# Search among crystals of space group P4/mmm for a target maximum zone-centre phonon frequency without LO shift

Using PBE in CP2K, we calculate the maximum zone-centre phonon frequency without LO shift of 12 crystals of space group P4/mmm one by one until one reaches 192 cm⁻¹ within 20 cm⁻¹.

Known bulk modulus of the candidates, from earlier calculations:

```
candidate  bulk modulus (GPa)
AuPd                   159.48
WSnO4                  208.16
TiTaC2                 293.00
CaAg2IN                 60.23
HfRu2Ge                200.78
CdSnSeS                 56.11
ZrHfC2                 239.42
GaCd2Ni3               118.78
Al2CuIr                162.93
Y6SnPb                  49.84
ZrZn2Al                 98.75
AlTlSeS                 52.50
```

Earlier results for crystals of space group P4/mmm show that those with a higher bulk modulus mostly have a higher maximum zone-centre phonon frequency without LO shift. This guides the choice.

Starting with GaCd2Ni3, we obtain a maximum zone-centre phonon frequency without LO shift of 235 cm⁻¹. Above target. The next candidate, ZrZn2Al, has a lower bulk modulus of 98.75 GPa and gives 307 cm⁻¹. ZrZn2Al breaks the rule of thumb, moving the result away from the target. So bulk modulus is not all that counts, and the search goes on. Since the value is too high, we pick Y6SnPb, whose bulk modulus is lower at 49.84 GPa. The result is 160 cm⁻¹. The last two results, joined by a straight line, point to a bulk modulus near 60.49 GPa. Among those left, CaAg2IN at 60.23 GPa is closest, and it gives 379 cm⁻¹. This is too high, so next is a crystal with a lower bulk modulus: AlTlSeS, with 52.50 GPa. It gives 195 cm⁻¹. That matches the target of 192 cm⁻¹, so this crystal is the one sought. The search ends after five runs.